Among 13 crystals that contain indium, one with a Debye temperature of 301 K is wanted, to within 10 K. The Debye temperature is obtained for each candidate in turn with PBE, using the unnamed code. Known values of mean atomic mass for the candidates are as follows.

| candidate | mean atomic mass (u) |
|---|---|
| In2AsP (P-4m2) | 84 |
| La2MgIn9 (P-3m1) | 111 |
| ScInSi2O7 (C2) | 30 |
| ZnInTlO4 (R3m) | 64 |
| LiIn2CuS4 (I-4) | 54 |
| AlInCu2O4 (P-3m1) | 42 |
| Sc3GaIn2N6 (R3) | 43 |
| InCu2Sb (P-6m2) | 91 |
| GaIn4As5 (I-4m2) | 90 |
| ScIn5N6 (Pmm2) | 59 |
| GaIn3As2P2 (R3m) | 78 |
| LaIn3 (Cu3Au type) | 121 |
| Al5InN6 (P31m) | 28 |

In earlier results for crystals that contain indium, a lower Debye temperature was mostly found where the mean atomic mass was higher. This relation, limited to crystals that contain indium, is used to select candidates. Beginning with ScIn5N6, the result is 376 K. Too high, so the search moves to a higher mean atomic mass. GaIn3As2P2, at 78 u, yields 278 K. Too low, so the search moves to a lower mean atomic mass. ZnInTlO4, at 64 u, yields 298 K. The crystal sought has therefore been found, after three runs.